## Selection among films with (100) faces by ionisation energy

This search looks for a crystal with an ionisation energy of 3.07 eV, within 0.10 eV, among 8 films with (100) faces. Each candidate is calculated separately with optB88-vdW as implemented in CP2K. Structural relaxation preceded the calculations and was carried out with PBEsol. The band gap of each candidate is known from earlier calculations and is listed below.

| candidate | crystal structure | film | band gap (eV) |
|---|---|---|---|
| Hf3S2O4(100) | – | 8 Å, S at the surface | 1.607 |
| Sr2ZnAsP(100) | Cmc2_1 | 4.2 Å | 0.246 |
| Hf3Se2O4(100) | – | 8 Å, Se at the surface | 0.865 |
| CsScF4(100) | I-4m2 | 16.2 Å | 5.492 |
| Li2SnO3(100) | Cmc2_1 | 15.1 Å | 2.482 |
| Si2Ge(100) | C2/m | 5.8 Å, H-capped | 1.647 |
| ZrTiO4(100) | Pmn2_1 | 5.8 Å | 4.132 |
| Ga3SbAs2(100) | Imm2 | 8.2 Å | 0.868 |

Among films with (100) faces, a larger band gap has in earlier results mostly gone with a higher ionisation energy, and the choice is made accordingly.

The first calculation, for Li2SnO3(100), gives 6.45 eV. With the value too high, the next choice is Sr2ZnAsP(100), whose band gap of 0.246 eV is smaller. The calculation gives 3.05 eV. With this result the target of 3.07 eV is met within the tolerance, and the search among the crystals ends here.